At which biaxial strain in the (0001) plane does MoS2 (P6_3/mmc) have a band gap of 1.585 eV? A deviation of up to 0.050 eV is accepted. The search uses non-SCC DFTB+LJ calculations run in DFTB+ 25.1. The calculations used structures relaxed earlier with PBE+D3(BJ). Calculations can be performed at -2, -1, 0, +1 and +2 % and at no other setting.

A first run at 0 % gives 1.864 eV.
This value is too high. One run does not show which way to go. A second run is therefore made at −1 %. It gives 2.153 eV.
A straight line through the last two runs reaches the target at about +1.0 %. The nearest available setting is +1 %. It gives 1.598 eV.
The tolerance is met. The search concludes with three runs in total.